A crystal with a chosen longitudinal speed of sound among crystals that contain aluminium

For 11 crystals that contain aluminium I look for a longitudinal speed of sound of 5.657 km/s, allowing 0.090 km/s. The longitudinal speed of sound is calculated in UPET 0.3.1 with PET-OMat-S, one candidate after another. I list the candidates with their mean atomic mass, which is known in advance.

| candidate | structure | mean atomic mass (u) |
|---|---|---|
| AlGa2In2As5 | Cm | 77.07 |
| Al7As5P2 | R3m | 44.67 |
| AlW4S8 | F-43m | 78.37 |
| AlGa6P4N3 | R3m | 43.66 |
| Al2Pt | I4/mcm | 83.01 |
| CsRbAl2Cl6 | F-43m | 48.50 |
| LiAl2Ir | Heusler | 63.28 |
| TiAl4CoNi2 | Pm | 41.51 |
| Al3InNi4 | Im-3m | 53.82 |
| Al2AsP | Cm | 39.96 |
| InAlSb2 | P-4m2 | 96.33 |

Earlier results for crystals that contain aluminium show that those with a higher mean atomic mass mostly have a lower longitudinal speed of sound, and I use this to guide the choice. Beginning with CsRbAl2Cl6, I get 3.437 km/s. Since the result lies below the target, I choose a candidate with a lower mean atomic mass. It is Al2AsP (39.96 u), and the result is 6.609 km/s. Drawing a straight line through the two latest results, I expect the target at a mean atomic mass of roughly 42.52 u. Among those left, TiAl4CoNi2, at 41.51 u, is nearest, and I obtain 5.619 km/s. With this result the crystal matches the target, and I stop.